YAlO3 (cubic perovskite): pressure required for a target lattice parameter a

The task is to find the pressure that brings the lattice parameter a of YAlO3 (cubic perovskite) to 3.5786 Å, within 0.0050 Å, with PBEsol calculations in Quantum ESPRESSO 7.5. Runs could be performed at 0, 5, 10, 15 and 20 GPa and at no other settings.

The search starts at 0 GPa, which gives 3.6716 Å. It is known that pressure usually shortens the lattice parameters. As the current value is too high, the next run uses 5 GPa and gives 3.6446 Å. Drawn through the last two runs, a straight line meets the target at about 17.2 GPa. The next run is at 15 GPa, the nearest setting, and gives 3.5974 Å. A straight line through the last two runs reaches the target at about 19.0 GPa. The nearest available setting, 20 GPa, gives 3.5764 Å. The result meets the target of 3.5786 Å within the tolerance, so the search stops here.